At what biaxial strain in the (010) plane does the minimum direct gap of AlIn3AsP3 (Cm) come to 1.40 eV, within 0.02 eV? To find out, calculations were run with HSE06@PBE in GPAW 26.7.0. The atomic positions and cell shapes were optimized in advance with another method, r2SCAN. Calculations are available only at the settings -1.2, 0, +1.2 and +2.4 %.

The search begins at 0 %, where the result is 1.59 eV. The value is above the target, and one result alone does not indicate the direction to go. A second run at -1.2 % gives 1.65 eV. The last step went in the wrong direction, so the next run is made on the other side, at +1.2 %. It gives 1.39 eV. This meets the target of 1.40 eV within the tolerance, and the search concludes after three runs.

The table below lists all runs described above, in the order in which they were carried out.

| strain (%) | minimum direct gap (eV) |
|---|---|
| 0 | 1.59 |
| -1.2 | 1.65 |
| 1.2 | 1.39 |